The biaxial strain in the (110) plane at which BaO2 (I4/mmm) attains a strain normal to the plane of -0.65 %, within 0.10 %, is sought through calculations with PBE in VASP. Results are available solely for -2, -1, +1 and +2 %.

The first run, at -1 %, gives 0.65 %.

It is known that a crystal that is stretched in a plane usually gets thinner across it. As the value obtained so far is too high, +1 % is chosen next and yields -0.62 %. The target of -0.65 % is thus met within the tolerance.